**Which of the crystals of space group P3m1 has the wanted density?**

Task: among 10 crystals of space group P3m1, find one with a density of 4.60 g/cm³, within 0.10 g/cm³. Each candidate is calculated separately with CHGNet 0.3.0 in the chgnet package. Each candidate's mean atomic mass is given below. It does not need to be calculated:

| candidate | mean atomic mass (u) |
|---|---|
| CuAuSn2 | 124 |
| Al2GaP3 | 36 |
| GaAl3N4 | 26 |
| Al2GaAs3 | 58 |
| Ce2YScO6 | 51 |
| Al2GaN3 | 28 |
| AlGa2N3 | 35 |
| SiGe3 | 61 |
| Al3BN4 | 18 |
| MgCdTe2 | 98 |

In earlier results for crystals of space group P3m1, crystals with a higher mean atomic mass mostly show a higher density. That is the rule used here to select candidates.

We start with SiGe3. Its density comes out as 4.45 g/cm³. Since the result is too low, we pick a crystal with a higher mean atomic mass, namely MgCdTe2 (98 u), and get 4.62 g/cm³. That is within the tolerance, so this crystal is the answer, found after two runs.